### Finding the biaxial strain in the (0001) plane at which LiTaO3 (R3c) reaches a chosen density

The aim here is to find the biaxial strain in the (0001) plane at which the density of LiTaO3 (R3c) reaches 6.96 g/cm³, within 0.02 g/cm³. This is done with calculations using PET-OMat-S in UPET. Calculations can only be carried out at the following settings: 0, +1.2, +2.4 and +3.6 %.

Starting at 0 %, the calculated value is 7.24 g/cm³. Because stretching a crystal usually lowers its density, and the value at this point is too high, it makes sense to move to +1.2 %. This run gave 7.12 g/cm³.

A straight line through the last two runs reaches the target at about +2.8 %. The nearest setting available is +2.4 %, which gives 7.00 g/cm³. The result is closer but still short of the target, so the next run is at +3.6 %, further in the same direction. It gives 6.88 g/cm³. Between +2.4 % and +3.6 % there are no further settings to try, and the target of 6.96 g/cm³ lies between their results without either being within the tolerance. The closest result is 7.00 g/cm³, obtained with +2.4 %. A straight line between the two points crosses the target at about +2.8 %.